The aim is to find, among 14 crystals that contain zirconium, one with a bulk modulus of 106.14 GPa, within 10.00 GPa. Candidates are calculated one after another with PBEsol in VASP.

Previous calculations provide the volume per atom for all candidates:

| candidate | structure | volume per atom (Å³) |
|---|---|---|
| ZrCdAu6Se6 | R3 | 24.23 |
| Zr3Tl | Pm-3n | 21.77 |
| ZrSO | P2_13 | 15.27 |
| Ba2ZrTiO6 | Fm-3m | 13.51 |
| ZrB2 | P6/mmm | 10.09 |
| ZrTaAl2 | P4/mmm | 17.48 |
| Zr3TiNi4Sn4 | P-43m | 18.23 |
| ZrTa2B6 | R-3m | 9.34 |
| ZrFe2Sn | Heusler | 14.59 |
| ZrHf2B6 | R-3m | 9.85 |
| ZrRh3 | Cu3Au type | 14.88 |
| Rb2ZrCl6 | Fm-3m | 28.64 |
| SrZrSeO2 | P4/mmm | 18.63 |
| Sr2ZrHfO6 | P4/mmm | 13.93 |

Previous results for crystals that contain zirconium suggest a link: a larger volume per atom mostly comes with a lower bulk modulus. The choice of candidates follows this. The search starts with Rb2ZrCl6, which gives 12.90 GPa. Too low. The search moves to a smaller volume per atom and takes Zr3Tl (21.77 Å³). Its result is 108.70 GPa. This is the crystal the search was aiming for.